Dependence of the Fermi velocity of InBi (P4/nmm) on strain along [001] under uniaxial stress

This search determines the strain along [001] under uniaxial stress that brings the Fermi velocity of InBi (P4/nmm) to 6.463 ×10⁵ m/s (tolerance 0.008 ×10⁵ m/s). Each run is a PBE calculation in VASP. Runs are available only at -2.4, -1.2, 0, +1.2 and +2.4 %.

The first run, at -2.4 %, gives 6.358 ×10⁵ m/s.

With the first run at an end of the range and its result too low, the remaining candidates lie on one side. 0 % is run next and gives 6.464 ×10⁵ m/s.

This is within the tolerance, and the search ends.

The exact target of 6.463 ×10⁵ m/s would lie near -0.02 %, judging by interpolation between runs.